### Searching crystals that contain boron for a target density

The question is which of 13 crystals that contain boron has a density of 6.1 g/cm³, within 0.2 g/cm³. The density is calculated with r2SCAN+rVV10 in VASP, one candidate at a time. The mean atomic masses of all candidates are known in advance. They are shown below.

```
candidate    structure  mean atomic mass (u)
BN                 R3m                  12.4
BN         zinc blende                  12.4
AuBF4           P4/mmm                  47.3
NbBSe4           F-43m                  69.9
BN            P6_3/mmc                  12.4
BP         zinc blende                  20.9
BN            wurtzite                  12.4
YB6              Pm-3m                  22.0
MgB          CsCl type                  17.6
ZrB2            P6/mmm                  37.6
BBi        zinc blende                 109.9
MgBH5           P4/mmm                   5.7
BP           NiAs type                  20.9
```

Candidates are chosen with one trend in mind. In earlier results for crystals that contain boron, those with a higher mean atomic mass mostly show a higher density. The first crystal tried is BN (zinc blende), with a density of 3.5 g/cm³. The result is below the target. The next candidate should have a higher mean atomic mass. That is ZrB2, at 37.6 u, which gives 6.1 g/cm³. This matches the target of 6.1 g/cm³ within the tolerance. The search ends with this crystal.